We have been determining, by calculation with PET-OMat-S in UPET 0.3.1, which biaxial strain in the (001) plane gives Ta2NbCN2 (Imm2) a mean nearest-neighbour distance of 2.096 Å to within 0.001 Å. The set of settings we were able to run comprises -2, -1, 0, +1 and +2 % and nothing else.

A first run at 0 % yielded 2.102 Å. Since stretching a crystal usually moves its atoms apart, and the value found so far was too high, the search shifted to -2 %, where the result was 2.089 Å.

The last two runs, joined by a straight line, point to about -0.9 %. At -1 %, the nearest setting we could use, the calculation gave 2.096 Å. That is close enough to the target of 2.096 Å, and no further runs were needed.